### A wanted effective electron mass among crystals that contain aluminium

Which of 12 crystals that contain aluminium has an effective electron mass of 0.082 mₑ, within 0.020 mₑ? This is found by calculations with PBE in VASP, one candidate at a time.

The band gap of each candidate is known from earlier calculations. The values are listed below.

| candidate | band gap (eV) |
|---|---|
| Al2SiO5 (Pnma) | 5.0 |
| Al6Sb4AsP (C222) | 0.9 |
| YAlO3 (Cc) | 3.8 |
| Al2GaF9 (P-3m1) | 5.9 |
| Al2Ga2BP5 (R3m) | 0.8 |
| ScAl2InO6 (P-3m1) | 2.8 |
| LaYAl2O6 (I-42m) | 3.7 |
| Al4Ga3As6P (Cm) | 1.2 |
| AlBiO3 (R3c) | 2.9 |
| AlGaIn3As2P3 (Cm) | 0.5 |
| Al5Ga3As8 (Cm) | 0.9 |
| ScAl2Ga2N5 (P-1) | 2.1 |

The choice is guided by earlier results for crystals that contain aluminium. In these, a larger band gap mostly went with a larger effective electron mass.

The first choice is Al2GaF9, with a result of 0.566 mₑ. Too high a value is found. Next comes Al4Ga3As6P, whose band gap is smaller, at 1.2 eV. The result is 0.081 mₑ. This is the crystal that was looked for, and the search ends.